This entry records the search for the strain along [010] under uniaxial stress at which the maximum atomic spin moment of FeNi3B2 (Fmm2) reaches 1.74 μB, within 0.01 μB. Each run is an AM05 calculation performed in SIESTA. The crystal structures had been relaxed with PBEsol before these calculations were performed. Calculations are available only at the following settings: 0, +1, +2 and +3 %.

The first run, at +3 %, gives 1.88 μB.

At the extreme setting used first, the value was too high. This leaves only the settings on one side to be tried. The run at +2 % gives 1.81 μB.

A linear estimate based on the last two results places the target near +1.0 %. The closest setting that can be used is +1 %, and it yields 1.74 μB.

The result is within the tolerance, so no further run is needed. In total, three runs were made.